For SiGeO4 (P2_1/c), I'm looking for the strain along [001] under uniaxial stress that gives a uniaxial stress of -5.66 GPa ± 0.60 GPa, using rigid-ion Morse in LAMMPS. The settings we could run are -1.5, -0.75, +0.75 and +1.5 %. Nothing in between was computed.

First run at -0.75 %: -2.87 GPa.

The value so far is too high. Since more stretching needs more tensile stress, the next run goes to -1.5 %, which gives -5.95 GPa. This one is inside the tolerance, and the search ends with two runs.